The question is which of 14 crystals of three elements has an effective electron mass of 0.18 mₑ, within 0.02 mₑ. The effective electron mass was calculated for one candidate at a time, with vdW-DF-C09 in SIESTA. The table below gives the band gap of the candidates, taken from earlier calculations.

```
candidate         structure  band gap (eV)
CaSiF6                Fm-3m            7.4
Si2CO6                   C2            6.1
CsBiSe2                R-3m            1.1
Si3CO8                 C2/m            2.7
Al4SbAs3               Amm2            0.8
ScGaO3                  R3c            3.7
Zn3TeSe2              I-4m2            1.0
Sc2Zn2S5              P-3m1            1.2
SnPbO2               P4/nmm            0.5
MgSn3O4                I4mm            1.4
Cs2HgSe             Heusler            1.8
PbZrO3     cubic perovskite            2.3
MgHgO2                 R-3m            1.7
Cd4HgTe5                 Cm            0.5
```

Among crystals of three elements, a larger band gap has generally gone together with a larger effective electron mass in earlier results. The selection here is guided accordingly.

The first candidate is MgSn3O4, with a calculated effective electron mass of 0.31 mₑ. That is too high, so the next candidate should have a smaller band gap: Cd4HgTe5, at 0.5 eV. It gave 0.04 mₑ. A linear estimate from the last two points places the target near a band gap of 1.0 eV. The closest remaining candidate is Zn3TeSe2, at 1.0 eV, which yielded 0.08 mₑ. The value is too low. Moving to a larger band gap, the next candidate was Sc2Zn2S5, with 1.2 eV, and it gave 0.39 mₑ. Since the result is above the target, I chose a crystal with a smaller band gap, namely CsBiSe2 (1.1 eV), which gave 0.17 mₑ. CsBiSe2 meets the target with 0.17 mₑ, after five runs.